Task: find the pressure at which W2Te3Se (P3m1) has a lattice parameter c of 13.265 Å, give or take 0.030 Å. Each run uses LDA in GPAW. Calculations can be run at 0, 1.5, 3 and 4.5 GPa, and at no other setting.

Run one, at 0 GPa, returns 13.527 Å. The current value is too high. It is known that pressure usually shortens the lattice parameters. This points towards 3 GPa, which gives 13.112 Å. On a straight line through the last two results, the target lies at about 1.9 GPa. At 1.5 GPa, the nearest available setting, we get 13.278 Å. That is close enough to 13.265 Å. The search stops after three runs.